Using SevenNet-0 in SevenNet, we seek the pressure for which the lattice parameter a of SiC (wurtzite) comes to 3.03 Å, allowing a tolerance of 0.01 Å. Only the settings 0, 5, 10 and 15 GPa were available for the calculations, and any answer must be drawn from them.

We begin at 0 GPa, which yields 3.09 Å. The value so far was too high. Because pressure usually shortens the lattice parameters, the next run used 10 GPa, which gave 3.05 Å. The straight line through the two latest points crosses the target at about 15.0 GPa, and the nearest available setting, 15 GPa, yields 3.03 Å. This lies within the tolerance, so the search ends here.